Which of 13 point defects in crystals that contain lithium has a change in volume per atom of 2.6 %, within 0.3 %? The change in volume per atom is calculated with PBE in SIESTA, one candidate at a time. Below is the distance to the site's neighbours of each candidate, taken from earlier calculations.

| candidate | crystal structure | defect | mean distance to neighbours (Å) |
|---|---|---|---|
| BaSrLi2H6 | P4/mmm | 8.33% O | 1.859 |
| Li | R-3m | Y-doped, cell of 48 atoms | 3.190 |
| LiMg2 | P-3m1 | Pb-doped, cell of 24 atoms | 3.199 |
| LiAg3 | P6_3/mmc | 25% Cu | 2.857 |
| Li2Te | antifluorite | 25% As | 2.672 |
| LiCu2P2 | I4/mmm | 10% S | 2.419 |
| Sr4LiMg | I422 | Zn-doped, cell of 24 atoms | 3.539 |
| LiZnN | half-Heusler | Mg-doped, cell of 48 atoms | 2.134 |
| Li3Mg3Hg2 | P-6m2 | Cu-doped, cell of 24 atoms | 2.925 |
| Li2PtH4 | I4/mmm | In-doped, cell of 28 atoms | 1.789 |
| LiScTaS4 | P2/m | 6.25% Cl | 2.758 |
| NaLiCl2O8 | Amm2 | Se-doped, cell of 24 atoms | 1.710 |
| LiO2 | Pnnm | F-doped, cell of 24 atoms | 1.539 |

For point defects in crystals that contain lithium, earlier results link the distance to the site's neighbours to the change in volume per atom: where the distance to the site's neighbours is larger, the change in volume per atom is mostly smaller. The choice of candidates follows this.

LiAg3 with 25% Cu comes first and gives a change in volume per atom of −1.1 %.

With the value too low, the next candidate is Mg-doped LiZnN, with a smaller distance to the site's neighbours (2.134 Å). It yields 2.6 %.

This is the crystal that was looked for, and the search ends.